Crystal selection by ionisation energy among films that contain arsenic

Objective: identify which of 9 films that contain arsenic has an ionisation energy of 5.02 eV, within 0.02 eV. The ionisation energy is calculated for one candidate at a time with PBE in SIESTA. Structures used in these calculations had been relaxed with r2SCAN. Earlier calculations give the following values of band gap for the candidates.

| candidate | crystal structure | film | band gap (eV) |
|---|---|---|---|
| AlGa2Sb2As(11-20) | P3m1 | 8.5 Å | 0.88 |
| In3AsP2(100) | Imm2 | 4.2 Å | 1.83 |
| Al4GaSb4As(010) | Cm | 4.3 Å | 1.56 |
| AlGaIn4As6(010) | Cm | 12.6 Å | 0.83 |
| GaInBiAs(11-20) | R3m | 11.0 Å | 0.41 |
| IrAs2(010) | P2_1/c | 6.1 Å | 0.50 |
| AlAs(110) | zinc blende | 18.1 Å | 1.01 |
| Al2AsP(110) | Pmn2_1 | 3.4 Å | 2.67 |
| AlIn2SbAs2(010) | Imm2 | 4.3 Å | 1.11 |

For films that contain arsenic, earlier results indicate that band gap and ionisation energy mostly rise together: a larger band gap goes with a higher ionisation energy. This relation is used to select candidates. Starting with AlGaIn4As6(010), the calculation yields an ionisation energy of 4.76 eV. Since the value falls short of the target, the search moves to a larger band gap. AlIn2SbAs2(010), at 1.11 eV, gives 4.60 eV. The value for AlIn2SbAs2(010) deviates from the trend expected from its band gap. Factors other than band gap evidently contribute. The search goes on. Since the value falls short of the target, the search moves to a larger band gap. In3AsP2(100), at 1.83 eV, gives 5.17 eV. Assuming a linear relation between the last two points gives 1.64 eV. The remaining candidate closest to this in band gap is Al4GaSb4As(010) (1.56 eV). Its value is 5.02 eV. The value lies within the tolerance around the target of 5.02 eV, so this crystal is the one sought.